Among 11 crystals of space group Pm, we look for a band gap of 1.124 eV, allowing 0.100 eV. Candidates are calculated one after another with WC in PySCF. The crystal structures were relaxed beforehand with r2SCAN. The candidates and their known mean atomic mass are as follows.

```
candidate	mean atomic mass (u)
HfSi5N8	30.8
In6As5P	91.2
Al6As5P	47.3
Al5InAs5P	54.6
Al3GaSbAs2P	56.7
AlIn5As5P	83.9
Al3GaSb2As2	68.0
AlInAg2Se4	84.2
Si5GeN8	23.2
Al4In2As5P	61.9
Al3GaAs2P2	45.3
```

Since earlier results for crystals of space group Pm mostly pair a higher mean atomic mass with a smaller band gap, we choose candidates accordingly.

Al3GaAs2P2 comes first, and its band gap is 1.366 eV.

The result is above the target. Next is Al6As5P, with a higher mean atomic mass of 47.3 u, giving 1.359 eV.

The value is above the target. The next candidate should have a higher mean atomic mass. Al5InAs5P has 54.6 u, and it gives 1.159 eV.

This crystal is the one we were looking for, and the search ends here after three runs.